**The band gap of crystals that contain sulfur: a targeted search**

This protocol describes a search through 16 crystals that contain sulfur for a band gap of 0.294 eV, within 0.060 eV. The candidates are calculated one by one with VASP 6.6.1 at the PBE+rVV10L level.

Earlier calculations already give the mean nearest-neighbour distance for every candidate. These values are collected in the following table.

| candidate | mean nearest-neighbour distance (Å) |
|---|---|
| MoSeS (P-6m2) | 2.4742 |
| MoTeS (R3m) | 2.5279 |
| WMoS4 (P-6m2) | 2.4134 |
| WS2 (R3m) | 2.4146 |
| Mo2SeS3 (P3m1) | 2.4309 |
| WMoTe2SeS (P3m1) | 2.5710 |
| Ge4SnSeS4 (R3m) | 2.6547 |
| Pb6Te3SeS2 (P31m) | 2.9476 |
| Li2TiCu2S4 (Cm) | 2.3154 |
| TiSnS4 (Imma) | 2.4755 |
| Sn2SeS (P2_1/m) | 2.6998 |
| Zn6Te3SeS2 (P31m) | 2.4487 |
| TiSn2S6 (P-3m1) | 2.5372 |
| Li4TiS4 (I-42m) | 2.3544 |
| MoSeS (P-3m1) | 2.4541 |
| Bi2SbS3 (P3m1) | 2.8187 |

Among crystals that contain sulfur, a larger mean nearest-neighbour distance mostly goes with a smaller band gap, as earlier results show. We use this to choose which candidate to calculate.

Run 1: TiSn2S6, which gives 0.523 eV. That is too high, so a crystal with a larger mean nearest-neighbour distance is next: WMoTe2SeS, with a mean nearest-neighbour distance of 2.5710 Å. It gives 0.560 eV. Contrary to the rule of thumb, WMoTe2SeS took us further from the target. The mean nearest-neighbour distance evidently does not decide everything, and the search goes on. We are above the target and go to a larger mean nearest-neighbour distance: the calculation for Ge4SnSeS4, with a mean nearest-neighbour distance of 2.6547 Å, yields 0.284 eV. Hence this crystal is the one we set out to find, and the search ends.